Using the unnamed code with PBEsol, we determine the strain along [001] under uniaxial stress at which the maximum zone-centre phonon frequency without LO shift of SiGeO4 (I4_1md) comes to 881.1 cm⁻¹, allowing a tolerance of 0.5 cm⁻¹. Runs are limited to -2, -1, 0, +1 and +2 %, and no intermediate settings are available.

The initial calculation at −2 % yields 883.9 cm⁻¹. A value that is too high at the outermost setting leaves only one direction for the search. The next run therefore used 0 %, and the value obtained was 878.3 cm⁻¹. Drawing a straight line through the two most recent points gives about −1.0 % for the target. The closest setting we can use is −1 %, and it yields 881.0 cm⁻¹. The target value is thus reached within the tolerance, and the search ends at this point.